# Thickness of a hydrogen-capped film with (111) faces as a control parameter for the band gap of Si (diamond)

For Si (diamond), we look for the thickness of a hydrogen-capped film with (111) faces that gives a band gap of 1.19 eV, accepting a deviation of 0.03 eV. The runs are done with VASP at the r2SCAN level. Before these calculations, all structures were relaxed with PBEsol. Keep in mind that calculations are possible at 6.3, 9.4, 12.5 and 15.7 Å and at no other settings.

The first run, at 15.7 Å, gives 1.10 eV. We started at the edge of the range of settings, and the value obtained there falls short of the target. This leaves only one side open. The second step therefore takes 9.4 Å, and the calculation returns 1.34 eV. Since the results at 9.4 Å and 15.7 Å bracket the target, the next run is at 12.5 Å, in between. Result: 1.19 eV. The target is reached within the tolerance after three runs, and the search is complete.